# Mean nearest-neighbour distance of AlBiO3 (R3c) tuned by biaxial strain in the (0001) plane

Aim of this series: the biaxial strain in the (0001) plane giving AlBiO3 (R3c) a mean nearest-neighbour distance of 1.983 Å within 0.002 Å, found from runs with PBEsol in GPAW. Settings available for the runs: -2, -1, 0, +1 and +2 %. Nothing in between could be run.

Started at 0 %. Result: 1.974 Å. Result too low. Because stretching a crystal usually moves its atoms apart, the search moved to +1 %, which returned 1.982 Å. That met the target within the tolerance. The search was closed after two runs.